Setting the lattice parameter b of ZnCd2TeSe2 (Cm) by share of Se replaced by S

Task: find the share of Se replaced by S at which the lattice parameter b of ZnCd2TeSe2 (Cm) reaches 7.99 Å, within 0.01 Å. Calculations use PET-MAD-S 1.6 in UPET. Runs are possible at 0, 37.5, 62.5, 87.5 and 100 % only.

Start at 37.5 %. Result: 8.16 Å. The value is above target. To find the direction, we run at 87.5 %. Result: 8.03 Å. The change helped but fell short. A run further out, at 100 %, gives 7.99 Å. This is within the tolerance. The search ends after three runs.

Table of all runs, in the order performed:

```
share replaced (%)  b (Å)
37.5                 8.16
87.5                 8.03
100                  7.99
```